This page records a search for the biaxial strain in the (0001) plane at which the density of SiC (R3m) comes to 3.149 g/cm³, with a tolerance of 0.004 g/cm³. All runs use MACE-MPA-0 in MACE 0.3.16. Any answer must be taken from the settings that can actually be run, which are 0, +0.5, +1 and +1.5 %.

A first calculation at +0.5 % yields 3.123 g/cm³. So far the result is too low, and we know that stretching a crystal usually lowers its density. That points to 0 % as the next setting. It gives 3.150 g/cm³. That is within the tolerance, and the search is complete. An interpolation between the runs puts exactly 3.149 g/cm³ at roughly +0.019 %.